**Determination of the pressure required for a target lattice parameter c in NbNO (I4_1md)**

For NbNO (I4_1md), the pressure required to bring the lattice parameter c to 10.168 Å, within 0.030 Å, was established by a series of PBE calculations with SIESTA. No runs are possible at settings other than 0, 4, 8 and 16 GPa.

At 0 GPa, a value of 10.418 Å was obtained. The value obtained so far was too high. Since pressure usually shortens the lattice parameters, the search moved to 4 GPa, which gave 10.230 Å.

The last step went in the right direction but not far enough, so 8 GPa was tried next. It gave 10.065 Å. The search ends without a suitable setting. The target of 10.168 Å lies between the results for the neighbouring settings 4 GPa and 8 GPa, but neither of them is within the tolerance. The closest result, 10.230 Å, is obtained with 4 GPa. Linear interpolation between the two results places the target at approximately 5.5 GPa.